Task: find the biaxial strain in its plane at which the mean nearest-neighbour distance of Nb2VMo3S12 (single layer) reached 2.424 Å, within 0.003 Å. Calculations were run with GFN1-xTB in tblite. Runs were possible only at -3, -1.5, 0, +1.5 and +3 %.

First run at 0 %: 2.409 Å.

Since the value was too low and stretching a crystal usually moves its atoms apart, the setting was moved to +1.5 %. That run gave 2.423 Å. This result was close enough to the target of 2.424 Å, within the tolerance, and the search was finished.